Calculations with rev-vdW-DF2, run in VASP, are used to find the biaxial strain in the (0001) plane that gives TiS2 (CdI2 type) a mean nearest-neighbour distance of 2.422 Å within 0.001 Å. Calculations are possible at -1, 0, +1 and +2 % and at no other settings.

Starting at 0 %, the result is 2.420 Å. The value obtained is too low. Physically, stretching a crystal usually moves its atoms apart. The search accordingly proceeds to +1 %, with a result of 2.427 Å. Result: no setting found. The target (2.422 Å) lies between the values from 0 % and +1 %, two neighbouring settings, and both miss the tolerance. The closest value is 2.420 Å, from 0 %. A linear estimate between them gives about +0.3 %.